## Biaxial strain in the (100) plane required for a target mean nearest-neighbour distance in Zr2SiGeO8 (P-4m2)

The question was at which biaxial strain in the (100) plane the mean nearest-neighbour distance of Zr2SiGeO8 (P-4m2) reached 1.742 Å, within 0.001 Å. It was answered with PET-OMat-S calculations in UPET 0.3.1. Runs were available for -1.5, 0, +1.5 and +3 %, and only for these.

The run at 0 % came first and yielded 1.736 Å. +1.5 % was run next and gave 1.742 Å. It lay on the side indicated by physics, since stretching a crystal usually moves its atoms apart and the value so far had been too low. Since this met the target within the tolerance, the search was complete after two runs.